For CaF2 (fluorite), we search for the biaxial strain in the (001) plane that brings the density to 3.39 g/cm³, allowing a deviation of 0.01 g/cm³. All runs use PBEsol in GPAW 26.7.0. Only the following settings are available for runs: -3, -2, -1 and 0 %.

A first calculation at 0 % yields 3.25 g/cm³. Because stretching a crystal usually lowers its density, a result that is too low points toward −1 %. Running at −1 %, we obtain 3.29 g/cm³. If the value changes linearly, the target lies at about −3.5 %. So we take −3 %, the nearest setting, and find 3.39 g/cm³. The value falls within the tolerance, so no further runs are needed. In all, the search took three runs.